Screening crystals of four elements by Young's modulus

Here is the search for a Young's modulus of 58 GPa, within 6 GPa, among 11 crystals of four elements. Each candidate was calculated in turn with SevenNet-l3i5+D3(BJ) in SevenNet 0.13.0. Here is the mean nearest-neighbour distance for each candidate, taken from earlier calculations:

```
candidate,structure,mean nearest-neighbour distance (Å)
ZrHfCl4F4,P2,2.139
LaY2AlO6,R3,2.040
GaIn5Se5S,P3m1,2.605
ZrHfPb2O6,R3m,2.126
ZrSi4GeN8,P1,1.761
MgZnHgTe3,C222,2.719
Sb6Te6Se2S,Cm,2.919
MgCdGe2O6,R3,1.941
BaSr3Sn4O8,P1,2.221
LaYTa2O8,P2,2.001
LiCd5O3F5,R3m,2.155
```

To choose, I relied on what earlier results show for crystals of four elements: where the mean nearest-neighbour distance is larger, the Young's modulus is mostly lower.

LaYTa2O8 came first and gave 165 GPa.

With the result too high, GaIn5Se5S came next because of its larger mean nearest-neighbour distance (2.605 Å). It gave 32 GPa.

That is too low, so the next candidate needed a smaller mean nearest-neighbour distance: BaSr3Sn4O8, with 2.221 Å. It gave 61 GPa.

That puts it within the tolerance, so I stopped the search with this crystal.